Identifying crystals that contain phosphorus with a target effective electron mass

The aim is to identify, from 13 crystals that contain phosphorus, a crystal whose effective electron mass equals 1.638 mₑ with a tolerance of 0.060 mₑ. Candidates are calculated one after another with PBE in the unnamed code.

Earlier calculations provide the band gap for every candidate, as summarised in the following table.

| candidate | band gap (eV) |
|---|---|
| Al3InSb2P2 (R3m) | 0.4 |
| GaPO4 (P3_121) | 4.4 |
| TaBiP4O10 (Pc) | 1.4 |
| MgGeP2 (Pna2_1) | 1.4 |
| InPO4 (Cmmm) | 0.8 |
| Al2B3P2N3 (Cm) | 0.7 |
| Ga4AsP3 (Amm2) | 1.1 |
| Zn2Ge2AsP3 (C2) | 0.9 |
| ZnSiP2 (I-42d) | 1.3 |
| Al4GaAs4P (R3m) | 1.3 |
| TaAsP4O10 (Pc) | 1.9 |
| Al4SbAs2P (R3m) | 0.6 |
| Al3GaSbAs2P (Cm) | 0.6 |

Among crystals that contain phosphorus, previous calculations show that a larger band gap generally accompanies a larger effective electron mass. The selection is informed by this correlation.

The search starts with Al4SbAs2P, yielding 0.342 mₑ.

With the value too low, a larger band gap is sought, and TaAsP4O10 (1.9 eV) is selected. It returns 1.599 mₑ.

The result agrees with 1.638 mₑ within the tolerance, so this crystal is the one sought.